The aim of this search is to find which of 12 crystals of space group I4mm has a longitudinal speed of sound of 5.642 km/s, within 0.090 km/s. The longitudinal speed of sound is calculated with PET-OMat-S in UPET for one candidate at a time. For each candidate, the volume per atom is already known from earlier calculations. These values are listed below.

```
candidate,volume per atom (Å³)
TaW2Si3Ge3,14.861
Hf2Ti2VN5,10.452
WMoN2,11.726
BaFe2AsP,19.183
HfTi3NbN5,10.424
Ta4SeS3N4,13.240
NbW2Si3Ge3,14.895
CoNiRuSi6,13.786
InSnBi,29.507
VW2Si3Ge3,14.295
Ta4Se3SN4,13.854
Ni6SiTe2,14.374
```

Earlier results for crystals of space group I4mm indicate that a larger volume per atom mostly goes together with a lower longitudinal speed of sound. The choice of candidates was based on this.

1. The search begins with HfTi3NbN5, for which the calculation gives 7.685 km/s.
2. As this is above the target, the next candidate is BaFe2AsP, whose volume per atom of 19.183 Å³ is larger. Its calculation yields 4.741 km/s.
3. The last two results define a straight line that reaches the target at a volume per atom of about 16.502 Å³. Of the candidates not yet calculated, NbW2Si3Ge3 (14.895 Å³) is closest, and its result is 6.066 km/s.

Within the three runs that were made, no crystal reached the target. The remaining window for the volume per atom, bounded by 14.895 Å³ below and 19.183 Å³ above, follows from the results and from the rule that directed the search, and none of the untried candidates lies inside it. The nearest value obtained was that of NbW2Si3Ge3, 6.066 km/s.